At which strain along [0001] under uniaxial stress does the mean nearest-neighbour distance of Si7Sn (P3m1) reach 2.393 Å, within 0.001 Å? Calculations with PBEsol in VASP 6.6.1 answer this. The available settings are limited to 0, +1.2, +2.4 and +3.6 %.

The run at 0 % comes first and gives 2.383 Å. It is known that stretching a crystal usually moves its atoms apart. The value so far being too low, +2.4 % was chosen next and gave 2.400 Å. A linear estimate points to roughly +1.4 %, so the next run is at the nearest setting, +1.2 %. It gives 2.394 Å. With 2.394 Å at +1.2 %, the target of 2.393 Å is met after three runs.